Searching crystals of space group R3m for a given elastic constant C33

Candidates: 13 crystals of space group R3m. Target elastic constant C33: 368 GPa, within 20 GPa. Method: PET-OMat-S in UPET, one candidate at a time. Each candidate has a volume per atom from earlier calculations. These are listed below.

| candidate | volume per atom (Å³) |
|---|---|
| MgHg4Te2Se3 | 32.473 |
| Al4InAs4N | 21.819 |
| Ti2Mo2C3 | 11.429 |
| BaNiIr2 | 22.961 |
| Nb3CN | 12.994 |
| CrAgS2 | 18.505 |
| ScAl2GaN4 | 9.541 |
| ZnCdO2 | 14.599 |
| Zn2CuAuGe2 | 17.844 |
| CoIr2Ru2 | 13.604 |
| AlGa4Sb3As2 | 27.620 |
| ZrNbMoC2 | 13.335 |
| Zr2Hf3CN4 | 12.041 |

The choice is guided by earlier results for crystals of space group R3m. There, a larger volume per atom usually means a lower elastic constant C33.

Candidate one is Zn2CuAuGe2. Result: 122 GPa.

Too low. ScAl2GaN4, with a smaller volume per atom of 9.541 Å³, comes next. It yields 506 GPa.

A straight line through the last two results points to a volume per atom of roughly 12.525 Å³. Among those left, Nb3CN is nearest with 12.994 Å³. Its result is 357 GPa.

This crystal fits the requirement. No further candidates are needed.